We calculate the band gap of 10 crystals that contain aluminium one by one with LDA in Quantum ESPRESSO 7.5 until one reaches 0.8 eV within 0.1 eV.

For each candidate, the mean nearest-neighbour distance is already known from earlier calculations:

```
candidate	mean nearest-neighbour distance (Å)
Al4SbAs3 (Amm2)	2.47
AlWB (Cmcm)	2.15
ScAlInN3 (C2/m)	2.08
Al2Cu (antifluorite)	2.45
LiAlPBr (R3m)	2.33
GaAl3N4 (P3m1)	1.89
Al5As3P2 (R3m)	2.39
Al2CoRu (P2_1)	2.38
LaYAl2O6 (R32)	1.97
Li2Al2SiGe (P-4m2)	2.53
```

For crystals that contain aluminium, earlier results show that the band gap mostly falls as the mean nearest-neighbour distance rises, with a larger mean nearest-neighbour distance giving a smaller band gap. This steers the search.

The first candidate is Al5As3P2, and its band gap comes out at 1.2 eV. The result is too high, so we move to a crystal with a larger mean nearest-neighbour distance: Al4SbAs3, with 2.47 Å. It gives 0.7 eV. With this result the crystal matches 0.8 eV, and the search stops after two runs.